I looked among 10 crystals of space group P4/mmm for a maximum zone-centre phonon frequency without LO shift of 636.3 cm⁻¹, within 20.0 cm⁻¹. The maximum zone-centre phonon frequency without LO shift was calculated for one candidate after another, with PBEsol in GPAW. I already had the mean atomic mass for each candidate, as given below.

```
candidate,mean atomic mass (u)
Cd2TeSe,107.85
TiTaRu2,107.74
Al3Rh,45.96
Al3Co,34.97
ZrTiCN,41.28
Al2CuPt,78.15
GaCuS2,49.35
NaBi,115.98
Tl2SnPbI6,149.61
MgInHC,38.04
```

I relied on a trend seen in earlier results for crystals of space group P4/mmm: where the mean atomic mass is higher, the maximum zone-centre phonon frequency without LO shift mostly falls. For the first candidate, GaCuS2, the maximum zone-centre phonon frequency without LO shift is 328.3 cm⁻¹. The result lies below the target, so the next candidate was MgInHC, with a lower mean atomic mass of 38.04 u. Its result is 887.0 cm⁻¹. The linear estimate from the last two results is a mean atomic mass of about 43.12 u. Among the remaining crystals, ZrTiCN with 41.28 u is nearest, and its result is 642.0 cm⁻¹. This crystal meets the target of 636.3 cm⁻¹, and I ended the search here.